# Tuning the density of ZrTiPb2O6 (P4mm) by varying the biaxial strain in the (100) plane

For ZrTiPb2O6 (P4mm), which biaxial strain in the (100) plane gives a density of 7.68 g/cm³, to within 0.02 g/cm³? Calculations with PBE, run in VASP 6.6.1, will tell us. The set of available settings is limited to -3.6, -2.4, -1.2 and 0 %.

The first run, at 0 %, gives 7.56 g/cm³. The value so far is too low. Since stretching a crystal usually lowers its density, the next setting should be −1.2 %, which gives 7.67 g/cm³. That is within the tolerance, so the search finishes after two runs.